Crystals of space group R-3m that contain nitrogen: selection by elastic constant C44

Objective: an elastic constant C44 of 214 GPa ± 6 GPa among 12 crystals of space group R-3m that contain nitrogen. Method: PBEsol in GPAW, one candidate per run.

The candidates and their formation energies, as obtained in earlier calculations, are listed here.

| candidate | formation energy (eV/atom) |
|---|---|
| ZrTiN2 | -1.8906 |
| ZrHfN2 | -1.9361 |
| ScAlN2 | -1.6364 |
| YInN2 | -0.8675 |
| MgSnN2 | -0.4161 |
| ZrVN2 | -1.4842 |
| ScInN2 | -0.9238 |
| MgPbN2 | 0.1243 |
| YAlN2 | -1.3847 |
| ZrCdN2 | -0.8161 |
| MgGeN2 | -0.4970 |
| ZnGeN2 | 0.0659 |

Guiding rule, from earlier results for crystals of space group R-3m that contain nitrogen: the formation energy and the elastic constant C44 mostly move in opposite directions, so a higher formation energy points to a lower elastic constant C44.

1. Run 1: MgGeN2, 135 GPa.
2. Since the result is below target, YAlN2 is chosen for its lower formation energy of -1.3847 eV/atom. It gives 110 GPa.
3. YAlN2 deviates from the expected trend: its value moved away from the target. Formation energy alone does not determine the outcome. Continuing. Since the result is below target, ZrTiN2 is chosen for its lower formation energy of -1.8906 eV/atom. It gives 207 GPa.
4. A straight line through the two latest points meets the target near a formation energy of -1.9271 eV/atom, so ZrHfN2 (-1.9361 eV/atom) is chosen. Result: 212 GPa.

The value agrees with 214 GPa within tolerance, which identifies this crystal as the one being searched for.